The aim was to find the share of Si replaced by Ge that brings the lattice parameter a of Si (diamond) to 5.77 Å, within 0.01 Å. The calculations used PET-OMat-S in UPET. Calculations are available only at 0, 25, 50, 75 and 100 %.

We started at 75 % and obtained 5.68 Å.
Since one run alone gives no direction and the value was too low, a second run followed at 100 %. It yielded 5.77 Å.
This meets the tolerance. In total, the search required two runs.